Using r2SCAN in the unnamed code, we will search for the biaxial strain in the (001) plane at which the in-plane stress of ZrSi (Pnma) comes to -5.020 GPa, allowing a deviation of 1.000 GPa. In this tutorial, the only settings we can run are -3, -1.5, +1.5 and +3 %.

The first calculation, at -3 %, gives -11.018 GPa.

So far the value is too low. Since more stretching needs more tensile stress, the next setting should lie on the side this points to, so we try -1.5 %. It gives -5.147 GPa. This result is close enough to the target of -5.020 GPa, and the search stops here after two runs.